Target: a mean nearest-neighbour distance of 1.837 Å ± 0.006 Å for Li2TaNbO6 (Amm2). Setting varied: pressure. Method: PBEsol in VASP 6.6.1. Runs are available only at 0, 5, 10 and 20 GPa.

We begin at 0 GPa and obtain 1.897 Å. The last result is too high. Given that pressure usually brings the atoms closer together, the search continues with 5 GPa. The result there is 1.871 Å.

A straight line through the last two runs reaches the target at about 11.5 GPa. The nearest available setting, 10 GPa, gives 1.837 Å. The value falls inside the tolerance, and the search ends here.